**Finding the biaxial strain in the (100) plane that gives Sr2SnO4 (I4/mmm) the density we want**

We now use LAMMPS 22 Jul 2025 and rigid-ion Morse to find out at what biaxial strain in the (100) plane the density of Sr2SnO4 (I4/mmm) comes to 5.81 g/cm³, allowing a tolerance of 0.02 g/cm³. Only the following settings are available for the runs: -2.4, -1.2, 0, +1.2 and +2.4 %.

We begin at -1.2 %, which gives 5.75 g/cm³.

With the value currently too low, we can use the fact that stretching a crystal usually lowers its density. This points us to -2.4 %, which gives 5.85 g/cm³. The settings -2.4 % and -1.2 % are neighbours, and the target of 5.81 g/cm³ lies between their results, but neither result is within the tolerance. The closest is -2.4 %, with 5.85 g/cm³. A straight line between the two results would reach the target at about -1.9 %.